## Volume per atom of Ga2CdGeN4 (I-4) as a function of biaxial strain in the (001) plane

For Ga2CdGeN4 (I-4), the volume per atom depends on the biaxial strain in the (001) plane. Using PBEsol in VASP, we search for the biaxial strain in the (001) plane that gives 12.24 Å³, within 0.02 Å³. Consider only -1.5, -0.75, 0, +0.75 and +1.5 %, since runs at any other setting are not possible here.

We begin at 0 % and obtain 12.17 Å³.

The value so far is too low. Since stretching a crystal usually gives it more volume, the next setting is +0.75 %. It gives 12.25 Å³. The value is accepted. In total, two runs were made.